**Y2InN3 (P-3m1): finding the strain along [0001] under uniaxial stress that gives the wanted volume per atom**

At which strain along [0001] under uniaxial stress does the volume per atom of Y2InN3 (P-3m1) reach 13.257 Å³, within 0.020 Å³? I answered this with LDA calculations in CP2K 2026.2. Runs are possible at -2, -1, 0, +1 and +2 % and at no other settings.

The first run, at 0 %, gives 13.414 Å³. The result so far is too high. Since stretching a crystal usually gives it more volume, I moved to -1 %, which gives 13.339 Å³. From a linear estimate over the last two runs, the target should be near -2.1 %. The nearest setting I can use is -2 %: 13.266 Å³. This lies within the tolerance, which ends the search after three runs.